Going through crystals of space group R3m to hit a chosen maximum zone-centre phonon frequency without LO shift

We're looking among 15 crystals of space group R3m for one with a maximum zone-centre phonon frequency without LO shift of 418.90 cm⁻¹, to within 20.00 cm⁻¹. We work through them one by one, using PBEsol in GPAW 26.7.0.

Earlier calculations give us the bulk modulus for each candidate, listed here:

```
candidate    bulk modulus (GPa)
Be3CdSe3S                  74.4
B2PN                      223.3
AlInO3                    198.0
CaLi4MgSi2                 28.6
Al2TeC                     67.0
AlInP2                     76.5
Cs2TeBr3Cl3                11.2
GaAlSb2                    53.7
CdZnS2                     68.5
GeSnTeS                    45.6
MgCdSeS                    74.3
Zn3CdSe3S                  64.8
Cd2PI                      27.2
Na2Li2SeS                  32.2
BeHgS2                     70.1
```

For crystals of space group R3m, a higher bulk modulus has mostly gone with a higher maximum zone-centre phonon frequency without LO shift in earlier results, so that's a useful guide here.

We start with CdZnS2, and its maximum zone-centre phonon frequency without LO shift comes out at 325.25 cm⁻¹. Too low. Next is AlInP2, whose bulk modulus is higher at 76.5 GPa, and it gives 419.20 cm⁻¹. That matches the target of 418.90 cm⁻¹ within the tolerance, so this crystal is the one we wanted.